## Screening crystals that contain zirconium for a chosen value of shear modulus

We search 12 crystals that contain zirconium for a shear modulus of 68.9 GPa, within 5.0 GPa, calculating one candidate at a time with PET-MAD-S 1.6 in UPET.

The following table gives the volume per atom of every candidate, as found in earlier calculations.

```
candidate	structure	volume per atom (Å³)
Zr2RuN	P6_3/mmc	15.2
Zr2HfTiN4	Cmme	11.4
ZrHfIn2N4	Imma	12.4
Ca2ZrHfTe6	P2_1/c	31.1
MgZrAlIr	F-43m	16.8
ZrAlAu	Imma	17.9
ZrWN	Cm	13.7
YZrHf2	P-6m2	24.6
Zr2HfCN2	Imm2	12.3
ZrSn2N4	Pm	16.5
Zr2Ta3C5	I4/mmm	11.9
Zr2TiN	P6_3/mmc	17.0
```

Earlier results for crystals that contain zirconium show that those with a larger volume per atom mostly have a lower shear modulus, and we use this to guide the choice of the next candidate.

For the first candidate, ZrWN, the calculation gives 108.2 GPa. The value is too high. A larger volume per atom should help, so we take Zr2TiN, whose volume per atom is 17.0 Å³, and obtain 70.2 GPa. The search is thus finished after two runs, since this crystal is the one we set out to find.